Question: which of 9 crystals of space group P-3m1 that contain oxygen has a band gap of 2.068 eV, within 0.050 eV? The band gap is calculated with WC in GPAW, one candidate at a time. Structures were relaxed with PBE before these calculations. Known mean atomic mass for each candidate:

| candidate | mean atomic mass (u) |
|---|---|
| BaSr2HfTi2O9 | 48.7 |
| Lu2GaInO6 | 63.0 |
| Sc2GaInO6 | 37.0 |
| ScNiAu2O4 | 70.2 |
| ScCrAu2O4 | 69.4 |
| Ba3HfTi2O9 | 55.3 |
| Al2GaInO6 | 33.5 |
| AlGaCu2O4 | 36.0 |
| Sr3HfTi2O9 | 45.4 |

For crystals of space group P-3m1 that contain oxygen, earlier results indicate that the band gap is mostly smaller where the mean atomic mass is higher. The search uses this to decide which candidate to try.

Sr3HfTi2O9 is calculated first. It gives 2.171 eV. Above the target. A higher mean atomic mass is needed, so BaSr2HfTi2O9 comes next, with 48.7 u. Its result is 2.136 eV. Linear estimate: a mean atomic mass of about 55.1 u. Nearest remaining candidate: Ba3HfTi2O9, with 55.3 u. Result: 2.077 eV. That matches 2.068 eV. Search done after three runs.